The task: find the biaxial strain in the (100) plane at which HfO2 (C2/m) has a density of 8.075 g/cm³, to within 0.010 g/cm³. We compute with PBE in VASP. Runs are possible at -1.6, -0.8, 0, +0.8 and +1.6 %, and at no other setting.

We start at 0 % and obtain 7.952 g/cm³. The current result is too low. We use the fact that stretching a crystal usually lowers its density and choose -1.6 % as the next setting. This run gives 8.081 g/cm³. We accept this result, since it falls within the tolerance around the target 8.075 g/cm³. The search ends after two runs.